## The band gap of crystals of space group I4/mcm that contain oxygen: finding a suitable crystal

Which of 17 crystals of space group I4/mcm that contain oxygen has a band gap of 3.51 eV, within 0.10 eV? To answer this, we calculate the band gap of one candidate after another with PBE in GPAW. For each candidate, the formation energy has already been calculated. The table gives these values.

| candidate | formation energy (eV/atom) |
|---|---|
| SrCu2P2O6 | -1.2899 |
| SrZrO3 | -3.2957 |
| YAlO3 | -3.2401 |
| MgSnO3 | -1.7293 |
| SrCu2B2O6 | -1.8660 |
| LaTiO3 | -3.1766 |
| LuAlO3 | -3.1371 |
| SrRuO3 | -1.7742 |
| CaMnO3 | -2.2416 |
| CaZrO3 | -3.2487 |
| SrTiO3 | -3.1211 |
| LuYO3 | -3.1432 |
| LuScO3 | -2.8098 |
| LaAlO3 | -3.2528 |
| MnCdO3 | -1.3059 |
| CaSnO3 | -2.1695 |
| MgTiO3 | -2.6865 |

For crystals of space group I4/mcm that contain oxygen, earlier results indicate that the band gap is mostly smaller where the formation energy is higher. The choice of candidate is guided accordingly.

The first calculation, for CaSnO3, yields a band gap of 2.14 eV. As the result is too low, we proceed to LuScO3, whose formation energy of -2.8098 eV/atom is lower. The calculation gives 0.84 eV. The result for LuScO3 does not follow the expected tendency, moving away from the target. We conclude that the formation energy is not all that counts and carry on. As the result is too low, we proceed to SrZrO3, whose formation energy of -3.2957 eV/atom is lower. The calculation gives 3.64 eV. Joining the last two results by a straight line, we expect the target at a formation energy of roughly -3.2731 eV/atom. Among the candidates left, LaAlO3 (-3.2528 eV/atom) is nearest, and its result is 3.57 eV. The value is within the tolerance of the target, and this crystal is the one sought.